Question: at which strain along [1-100] under uniaxial stress does the volume per atom of SiTe2 (CdI2 type) reach 26.866 Å³, within 0.020 Å³? Calculations with LDA in CP2K 2026.2 are used to answer it. The settings at which a run can be performed are -2.4, -1.2, 0, +1.2 and +2.4 %, and no intermediate values are available.

At 0 %, the first calculation yields 26.817 Å³. So far the result is too low. It is known that stretching a crystal usually gives it more volume. The next setting is therefore +2.4 %, and it yields 26.974 Å³. The last two runs define a straight line that meets the target at about +0.7 %. At +1.2 %, the nearest setting available, the result is 26.906 Å³. Neither 0 % nor +1.2 % reaches the tolerance, although the target of 26.866 Å³ lies between their results and the two settings are neighbours. The search therefore ends without a match. Closest: +1.2 %, with 26.906 Å³. By linear interpolation, the target would be reached at about +0.7 %.